# Search among crystals that contain cadmium by mean nearest-neighbour distance

This section searches 13 crystals that contain cadmium for one with a mean nearest-neighbour distance of 2.544 Å, within 0.040 Å, calculating one candidate at a time with PET-MAD-S 1.6 in UPET. The following table lists the known mean atomic mass of every candidate.

\begin{tabular}{lrr}
\hline
candidate & structure & mean atomic mass (u) \\
\hline
NaLaCd4P4 & P2/m & 73.54 \\
CdO2 & Pa-3 & 48.14 \\
CdAs & rock salt & 93.67 \\
Mg3CdTe3S & Pmm2 & 75.02 \\
CdHgS2 & Pmn2\_1 & 94.28 \\
CdHgTeS & R3m & 118.16 \\
CdSe2O5 & C2/c & 43.79 \\
MgZn3Cd2O6 & C222 & 45.10 \\
Cd2Cu4Si2TeSe7 & Cm & 75.97 \\
CdZnS2 & Pmmn & 60.48 \\
Zn2CdHg3O6 & P3m1 & 78.41 \\
Cd3SeS2 & I4/mmm & 80.05 \\
ZnCdHgS3 & P3m1 & 79.09 \\
\hline
\end{tabular}

Guiding the choice is a trend seen in earlier results for crystals that contain cadmium: a higher mean atomic mass mostly goes with a larger mean nearest-neighbour distance.

First comes MgZn3Cd2O6, whose mean nearest-neighbour distance comes out as 2.011 Å.

Too low. Moving to a higher mean atomic mass, the next choice is Mg3CdTe3S (75.02 u), which yields 2.648 Å.

From a linear estimate through the last two results, the target lies near a mean atomic mass of 70.14 u. The closest remaining candidate is NaLaCd4P4, at 73.54 u, which gives 2.686 Å.

The result for NaLaCd4P4 moved away from the target, against the rule of thumb, so the mean atomic mass is not all that counts. The search continues. For CdZnS2, chosen for its lower mean atomic mass of 60.48 u after a result that was too high, the calculation gives 2.548 Å.

With this crystal found, the search is complete after four runs.